The task is to find the biaxial strain in its plane at which HfSnSe4 (single layer) has a film height of 3.094 Å, to within 0.005 Å. The calculations use CHGNet 0.3.0 in the chgnet package. Only the following settings are available for runs: -1, -0.5, 0, +0.5 and +1 %.

A first calculation at −1 % yields 3.148 Å.
The result at the extreme setting exceeds the target, which leaves settings on a single side. Of these, 0 % is the next to run, and it returns 3.097 Å.
This result is close enough to the target of 3.094 Å, and we stop here after two runs.